The goal is to find the pressure that gives TaB2 (P6/mmm) a density of 12.64 g/cm³, within 0.02 g/cm³. Calculations with SCAN in GPAW are used for this. Runs are possible only at the following settings: 0, 2, 4 and 6 GPa.

The first run, at 0 GPa, gives 12.45 g/cm³.

So far the result is too low. Since pressure raises the density, the next setting should be 2 GPa. The run with 2 GPa gives 12.52 g/cm³.

Following a straight line through the last two points, the target lies near 5.4 GPa. The next run is therefore at 6 GPa. It gives 12.67 g/cm³.

The results at 2 GPa and 6 GPa are on opposite sides of the target. I therefore chose 4 GPa, which lies between them. The result is 12.59 g/cm³.

Between 4 GPa and 6 GPa there is no further setting. The target of 12.64 g/cm³ lies between their two results. Still, both are outside the tolerance. Of the two, 6 GPa comes closest with 12.67 g/cm³. A linear estimate gives about 5.3 GPa for the target.